Search over shear strain between [001] and [110] for a set band gap in AlAs (zinc blende)

The aim is to find the shear strain between [001] and [110] at which the band gap of AlAs (zinc blende) reaches 1.472 eV, to within 0.010 eV. Calculations with PBE in GPAW 26.7.0 are used for this. No settings other than 0, +1.5, +3 and +4.5 % are available for calculation.

A first run at +4.5 % yields 1.298 eV. The first run used a setting at one end of the available range, and its value was too low. Only settings on one side therefore remain, and the next is +3 %, which gives 1.389 eV. From the last two runs, a linear estimate places the target at roughly +1.6 %. The run at +1.5 %, the nearest setting, yields 1.467 eV. This is within the tolerance, so the search ends.